For AlInCO (P3m1), we vary the biaxial strain in the (0001) plane until the volume per atom matches 13.849 Å³ to within 0.040 Å³, calculated with PET-OMAD-S in UPET. Calculations are available only at -2.4, -1.2, 0, +1.2 and +2.4 %.

The first run, at 0 %, gives 13.684 Å³.

+1.2 % is chosen next because the value is too low and stretching a crystal usually gives it more volume. This run gives 13.863 Å³. The search is complete after two runs, since this value matches the target within the tolerance.